This section follows a search for the biaxial strain in the (001) plane that gives AlGa2InO6 (Cm) a density of 5.503 g/cm³, within 0.006 g/cm³, the density being calculated with PBEsol in Quantum ESPRESSO. The calculations, however, can be carried out only at the settings 0, +0.5, +1 and +1.5 %, and the answer must therefore be sought among these values.

At +0.5 %, the starting point, the result is 5.575 g/cm³. It is known that stretching a crystal usually lowers its density. With the current value too high, this fixes the side on which the search must continue, and the run with +1 % returned 5.538 g/cm³. On a linear estimate based on the last two runs the target lies at roughly +1.47 %. Of the settings available, +1.5 % comes closest, and there the result is 5.499 g/cm³. This meets the target 5.503 g/cm³ within the tolerance, which concludes the search after three runs.

All of these calculations are gathered in the table that follows, in the order in which they were performed.

| strain (%) | density (g/cm³) |
|---|---|
| 0.5 | 5.575 |
| 1 | 5.538 |
| 1.5 | 5.499 |